Calculations with r2SCAN+D3(BJ) in VASP are used to determine the strain along [010] under uniaxial stress at which WTe2 (Pmn2_1) reaches a volume per atom of 25.945 Å³, allowing a deviation of 0.020 Å³. Calculations are available only at -2, -1, 0, +1 and +2 %, so the answer can be given only in terms of these settings.

The search begins at 0 %, where the calculation yields 26.065 Å³. The value obtained so far is too high, and since stretching a crystal usually gives it more volume, the next run was placed at −1 %, which gave 25.948 Å³. With this value inside the tolerance, the search is complete, having taken two runs in total.